**The biaxial strain in the (0001) plane needed for a chosen density in TaMoSeS3 (P3m1)**

For TaMoSeS3 (P3m1), which biaxial strain in the (0001) plane brings the density to 6.933 g/cm³, within 0.020 g/cm³? We calculate it with PBE+D3(BJ), using VASP. The settings we can actually compute are -2, -1, 0, +1 and +2 %, and no others.

We start at 0 % and get 6.703 g/cm³. The current value is too low, and stretching a crystal usually lowers its density. So the next run uses -1 %. The result is 6.819 g/cm³. The linear estimate from the last two runs is about -2.0 %. The nearest setting we can use is -2 %: 6.939 g/cm³. That is within the tolerance, so the search stops here.

The following table puts the runs described above side by side, in the sequence they were made.

<table>
<tr><th>strain (%)</th><th>density (g/cm³)</th></tr>
<tr><td>0</td><td>6.703</td></tr>
<tr><td>-1</td><td>6.819</td></tr>
<tr><td>-2</td><td>6.939</td></tr>
</table>